For Al2In2P3N (Pmm2), we seek the strain along [010] under uniaxial stress that brings the mean nearest-neighbour distance to 2.2203 Å, allowing a deviation of 0.0010 Å. The values come from UPET calculations with PET-OMAD-S. Calculations are available at -3, -1.5, 0, +1.5 and +3 % and at no other settings.

A first calculation is made at 0 % and returns 2.2064 Å.

It is known that stretching a crystal usually moves its atoms apart. Given a value that is too low, the search turns to +1.5 %, where the result is 2.2131 Å.

Drawing a straight line through the two latest points, one expects the target at roughly +3.1 %. At +3 %, the nearest setting available, the calculation gives 2.2197 Å.

Here the result agrees with the target of 2.2203 Å to within the tolerance, and the search closes after three runs.